The target is an entropy at 298 K of 33.9 J/(K·mol of atoms) for Pd (fcc), within 0.3 J/(K·mol of atoms). We calculate with PBEsol in VASP to locate the share of Pd replaced by Rh that gives it. Runs are available at 0, 25, 50, 75 and 100 % and at no other setting.

The search begins at 100 %, which gives 30.7 J/(K·mol of atoms). With the first run at an end setting already too low, the search continues in the one direction left open. It tries 75 % and obtains 32.7 J/(K·mol of atoms). Drawing a straight line through the last two results places the target near 60 %. We take 50 %, the nearest setting we can use, and obtain 33.7 J/(K·mol of atoms). The result lies within the tolerance, which ends the search after three runs.